The question here is the biaxial strain in the (001) plane at which the volume per atom of W18O49 (P2/m) comes to 13.170 Å³, within 0.020 Å³. It is answered by calculations with PBEsol in the unnamed plane-wave code. Calculations can be done at -0.75, 0, +0.75 and +1.5 % and at no other setting.

The first run, at +1.5 %, gives 13.418 Å³. It is known that stretching a crystal usually gives it more volume. With the current value too high, the search continues at +0.75 %, which yields 13.287 Å³. The last two runs, joined by a straight line, point to about +0.08 %. At 0 %, the nearest setting available, the result is 13.157 Å³. The result lies close enough to 13.170 Å³, so the search stops after three runs.